## Screening of crystals of space group C2/m that contain silicon for a given density

Which of 14 crystals of space group C2/m that contain silicon has a density of 9.25 g/cm³, within 0.30 g/cm³? Candidates are run in turn with PBE in VASP.

The table below gives the mean atomic mass of every candidate, known in advance.

| candidate | mean atomic mass (u) |
|---|---|
| SiC4 | 15.2 |
| Ta2Si3 | 89.2 |
| PdW2Si5 | 76.8 |
| Si5Ge2 | 40.8 |
| AlSi2B4 | 18.1 |
| SiGe3O8 | 31.2 |
| Li2Si3 | 19.6 |
| SiB5 | 13.7 |
| Si2B3 | 17.7 |
| Mg2Si3 | 26.6 |
| Si4Se3 | 49.9 |
| Si2F3 | 22.6 |
| HfBe2Si2 | 50.5 |
| LiSi2 | 21.0 |

Earlier results for crystals of space group C2/m that contain silicon show that those with a higher mean atomic mass mostly have a higher density. This guides the choice of candidates.

The search begins with AlSi2B4, for which the result is 2.97 g/cm³.

The result is too low. PdW2Si5, with a higher mean atomic mass (76.8 u), follows and gives 9.05 g/cm³.

The value agrees with 9.25 g/cm³ within tolerance, which identifies this crystal as the one being searched for.